We ask at which strain along [111] under uniaxial stress the volume per atom of AlRh (CsCl type) reaches 13.120 Å³, within 0.006 Å³. r2SCAN calculations in the unnamed plane-wave code answer this. Calculations are available only at -1.5, -1, -0.5 and 0 %.

At 0 %, the result is 13.201 Å³. Because stretching a crystal usually gives it more volume, a result that is too high points to −0.5 %. That setting gives 13.169 Å³. Drawing a straight line through the last two results points to about −1.27 %. At the nearest setting, −1.5 %, the result is 13.105 Å³. The target lies between the results at −1.5 % and −0.5 %. The next run, at −1 %, gives 13.137 Å³. Results for −1.5 % and −1 % enclose the target of 13.120 Å³. These settings are neighbours, and both miss the tolerance. The best result is 13.105 Å³, for −1.5 %. Interpolating linearly gives an estimate of about −1.27 %.

The runs are summarized below in the order performed.

```
strain (%)  volume per atom (Å³)
0                         13.201
−0.5                      13.169
−1.5                      13.105
−1                        13.137
```